The task is to find, among 9 crystals of space group P2 that contain oxygen, a crystal with a minimum direct gap of 2.368 eV, within 0.060 eV. Candidates are calculated one at a time with PBEsol in CP2K. All structures were relaxed with r2SCAN before these calculations.

Each candidate is listed below with its mean atomic mass, which is already known.

| candidate | mean atomic mass (u) |
|---|---|
| YTaNbInO8 | 50.5 |
| HfSn3O8 | 55.2 |
| LuTa2AlO8 | 57.7 |
| MgCdMo2O8 | 38.1 |
| YTaNbAlO8 | 43.1 |
| LuYTaNbO8 | 55.5 |
| LaLuTa2O8 | 67.0 |
| ZrHfTi2O8 | 41.1 |
| MgZnMo2O8 | 34.1 |

The choice of candidates follows a trend seen in earlier results for crystals of space group P2 that contain oxygen, where a higher mean atomic mass mostly goes with a larger minimum direct gap.

1. The first candidate is LaLuTa2O8, with a calculated minimum direct gap of 4.201 eV.
2. The result is too high. The next candidate, ZrHfTi2O8, has a lower mean atomic mass (41.1 u) and gives 3.077 eV.
3. The value lies above the target, so MgZnMo2O8, whose mean atomic mass is lower at 34.1 u, is calculated next. It gives 2.380 eV.

This matches the target within the tolerance, so this crystal is the one sought.